Here the search runs over crystals, not settings: 16 crystals of space group R3m that contain sulfur, each calculated in turn with r2SCAN in VASP, until one has a minimum direct gap of 2.756 eV within 0.100 eV. The crystal structures were relaxed beforehand with another method, PBE.

This table lists the known mean atomic mass of each candidate.

```
candidate   mean atomic mass (u)
Sn2Pb2SeS3                   103
Cd3Hg2SeS4                    95
Zn5SeS4                       53
MgZn4S5                       45
Pb4TeSeS2                    137
HgPbS2                       118
MgPbS2                        74
Cd2SeS                        84
Zn4CdSe4S                     72
ZnPbS2                        84
Cd5Se2S3                      82
Sn2Pb3SeS4                   107
Zn5Se2S3                      58
LaTlSeS                      114
Zn4CdS5                       53
Cd5Te4S                      110
```

Earlier results show a rule for crystals of space group R3m that contain sulfur: if the mean atomic mass is higher, the minimum direct gap is mostly smaller. The choice follows this rule.

The calculation for Sn2Pb3SeS4, the first candidate, gives 0.294 eV.

Since the value is too low, the next candidate has a lower mean atomic mass: MgZn4S5 with 45 u, giving 2.696 eV.

This is the crystal we were looking for.